I wanted to find the biaxial strain in the (0001) plane at which AlGaIn2N4 (P3m1) has a volume per atom of 13.02 Å³ (tolerance 0.02 Å³), so I ran UPET 0.3.1 with PET-MAD-S 1.6 at several settings. I can't choose the setting freely. The runs can be done at -1, -0.5, 0, +0.5 and +1 % and at no other values.

Starting at 0 %, I got a value of 13.17 Å³. The last result was too high, and since stretching a crystal usually gives it more volume, -0.5 % was the sensible next setting. That run gave 13.08 Å³. A straight line through the last two runs reaches the target at about -0.83 %. The nearest setting I could use was -1 %, and it gave 12.99 Å³. I ended without a setting that works. -1 % and -0.5 % are adjacent settings whose results bracket 13.02 Å³, yet both miss the tolerance. -1 % comes closest at 12.99 Å³, and interpolating linearly puts the target near -0.83 %.